To find a crystal among 15 crystals that contain iron with a volume per atom of 12.308 Å³ (within 0.200 Å³), candidates were calculated one after another at the MACE-MPA-0 level using MACE 0.3.16. The following table lists the mean atomic mass, already known, for each of the candidates.

```
candidate    structure  mean atomic mass (u)
Fe2Co4SiSb        R-3m                  62.2
FeCoNi            P3m1                  57.8
FeNiPt            Imm2                 103.2
CrFeCoNi          Pmm2                  56.4
VFe2N3            P3m1                  34.1
GaFe3       Cu3Au type                  59.3
Fe2Co3Ni3        P-4m2                  58.1
Fe2Ni2N         P4/mmm                  48.6
FeNiPt2           Pmmm                 126.2
NbFeS4            Cmmm                  46.2
Fe2Ni5            Immm                  57.9
MnFePt2           Pmmm                 125.2
Fe5Ni3           Im-3m                  56.9
MnFe2            P-3m1                  55.5
ZrFe2C         Heusler                  53.7
```

Since earlier results for crystals that contain iron show that a higher mean atomic mass mostly goes with a larger volume per atom, the candidates are chosen with this in mind.

Calculated first, FeNiPt has a volume per atom of 13.080 Å³. Being too high, this led us to a candidate with a lower mean atomic mass, namely Fe2Co4SiSb (62.2 u), for which the calculation gives 12.128 Å³. With this result, the search has found the crystal it was looking for, after two runs.